We search for the strain along [001] under uniaxial stress that brings the density of FeNiPdPt (Pmmm) to 12.580 g/cm³ ± 0.007 g/cm³. All runs use PBE in VASP 6.6.1. The choice of setting is limited to -2, -1, 0, +1 and +2 %.

At 0 %, the first run gives 12.652 g/cm³.

The current result is too high. It is known that stretching a crystal usually lowers its density. This points to +2 %, which gives 12.576 g/cm³.

This value is within the tolerance of the target. The search took two runs in total.

For exactly 12.580 g/cm³, interpolation between runs gives a setting of about +1.89 %.